The question here is which of 13 films that contain strontium has an electron affinity of 1.2 eV, within 0.1 eV. The electron affinity is calculated with PBEsol in VASP 6.6.1, for one candidate at a time. As a starting point, the following table lists the band gap for each candidate, as known from earlier calculations.

\begin{tabular}{lrrr}
\hline
candidate & crystal structure & film & band gap (eV) \\
\hline
BaSrHgAs2(11-20) & P3m1 & 9.2 Å & 0.83 \\
Sr2CN2Cl2(100) & C2/m & 9.5 Å & 3.53 \\
SrMgSe2(110) & P4/mmm & 14.8 Å & 0.97 \\
SrMg4PbC2O2(11-20) & – & 8 Å, Pb at the surface & 0.51 \\
Sr4H7F(001) & – & 14 Å, F at the surface & 2.99 \\
BaSrO2(11-20) & P-6m2 & 3.6 Å & 1.03 \\
BaSrCl4(101) & P4/mmm & 4.1 Å & 4.98 \\
Sr2ZrHfN4(010) & C2/m & 6.7 Å & 1.00 \\
SrPbF4(11-20) & R-3m & 8.3 Å & 4.83 \\
SrCd2SbP(11-20) & – & 9 Å, P at the surface & 0.52 \\
Sr2SnO4(110) & Cmce & 5.2 Å & 2.23 \\
Sr2PH(11-20) & P3m1 & 4.4 Å & 1.45 \\
SrTaNO2(010) & Pmc2\_1 & 23.0 Å & 1.38 \\
\hline
\end{tabular}

Earlier results for films that contain strontium show that those with a larger band gap mostly have a smaller electron affinity. This guides the choice among the candidates.

1. The first candidate is SrCd2SbP(11-20), whose electron affinity comes out as 3.2 eV.
2. This is too high, so a crystal with a larger band gap comes next: Sr2CN2Cl2(100), whose band gap is 3.53 eV. It gives 1.2 eV.

This meets the target 1.2 eV within the tolerance, and the search among the crystals concludes after two runs.